The task in this entry is to find the pressure at which the maximum zone-centre phonon frequency without LO shift of Au2S (Pn-3m) comes to 443 cm⁻¹, with a tolerance of 4 cm⁻¹. I use PBEsol in SIESTA 5.4.2. The available settings are limited to 0, 1.5, 3 and 6 GPa. No other settings can be run.

The run at 0 GPa comes first and gives 413 cm⁻¹. I began at an extreme setting, and the value came out too low. That leaves the settings on a single side, and of these I take 3 GPa next. The result is 432 cm⁻¹. On a straight line through the last two runs the target lies at about 4.7 GPa, so I go to 6 GPa, the nearest setting on offer. It gives 452 cm⁻¹. No available setting meets the target. The neighbouring settings 3 GPa and 6 GPa give results on either side of 443 cm⁻¹, and neither is close enough. I report 6 GPa as the closest, with 452 cm⁻¹, and estimate by linear interpolation that the target would be reached at about 4.7 GPa.